## A screen of crystals of space group P6_3/mmc for a chosen entropy at 298 K

We screened 14 crystals of space group P6_3/mmc for an entropy at 298 K of 21.8 J/(K·mol of atoms), within 1.0 J/(K·mol of atoms), by calculating one candidate at a time with PET-OMAD-S in UPET. The volume per atom of each candidate, known from earlier calculations, is listed below.

<table>
<tr><th>candidate</th><th>volume per atom (Å³)</th></tr>
<tr><td>BaLiBi</td><td>32.27</td></tr>
<tr><td>GaCuO2</td><td>10.91</td></tr>
<tr><td>BaLiP</td><td>24.79</td></tr>
<tr><td>Ti2Sn</td><td>17.67</td></tr>
<tr><td>K3As</td><td>36.49</td></tr>
<tr><td>CoAgO2</td><td>10.69</td></tr>
<tr><td>GaAuO2</td><td>11.95</td></tr>
<tr><td>ScInO3</td><td>12.74</td></tr>
<tr><td>LiZn3</td><td>13.49</td></tr>
<tr><td>ReB2</td><td>8.97</td></tr>
<tr><td>ScN</td><td>13.14</td></tr>
<tr><td>BaAgBi</td><td>32.08</td></tr>
<tr><td>ZrOs2</td><td>16.45</td></tr>
<tr><td>GaAgO2</td><td>11.93</td></tr>
</table>

Earlier results for crystals of space group P6_3/mmc showed that those with a larger volume per atom mostly had a higher entropy at 298 K. This trend guided the choice of candidates. The search started with BaLiBi and obtained 43.9 J/(K·mol of atoms). Since the value exceeded the target, the next candidate was chosen with a smaller volume per atom. The calculation for ZrOs2 (16.45 Å³) yielded 37.4 J/(K·mol of atoms). As the result was too high, ReB2 followed, with a smaller volume per atom of 8.97 Å³. It gave 13.2 J/(K·mol of atoms). From a straight line through the two latest results, the target was expected near a volume per atom of 11.63 Å³. We therefore calculated GaAgO2, with 11.93 Å³, and obtained 22.9 J/(K·mol of atoms). The value lay above the target, and the search moved to a smaller volume per atom. The candidate GaCuO2, with a volume per atom of 10.91 Å³, gave 21.9 J/(K·mol of atoms). The search among crystals ended here, as this candidate matched the target within the tolerance.